Selecting among films that contain lead by ionisation energy

This section follows a search through 12 films that contain lead for an ionisation energy of 6.937 eV, with a tolerance of 0.070 eV, where each candidate was calculated in turn with HSE06@PBE in GPAW. The crystal structures used here had been relaxed beforehand with r2SCAN. The table below lists the band gap of each candidate, as known from earlier calculations.

```
candidate       crystal structure    film  band gap (eV)
PbSO3(010)                 P2_1/m   5.3 Å          4.434
HgPbS2(11-20)                 R3m   6.1 Å          2.118
Pb4Te3S(100)                 C2/m  21.8 Å          1.158
ZnPbSeS(10-10)             P6_3mc  10.2 Å          1.878
Pb2SeS(100)                P4/nmm   8.6 Å          1.699
PbSe(001)               rock salt   9.3 Å          1.191
MgPbSeS(11-20)              P-6m2   5.9 Å          1.197
Ca2PbO4(010)                 Pbam  14.6 Å          2.811
Pb7SeS6(110)                 C2/m   8.3 Å          1.767
Li2GePbS4(100)              I-42m  16.2 Å          2.733
PbS(11-20)                 P6_3mc   8.2 Å          1.663
MgPbSe2(11-20)               R-3m   8.1 Å          2.377
```

Earlier results for films that contain lead show that those with a larger band gap mostly have a higher ionisation energy, and this guided the choice of candidates.

Pb2SeS(100) is taken first, and its ionisation energy comes to 4.936 eV.

Since the result lies below the target, the next candidate has a larger band gap. It is PbSO3(010), at 4.434 eV, and it gives 6.925 eV.

This crystal meets the target within the tolerance and ends the search.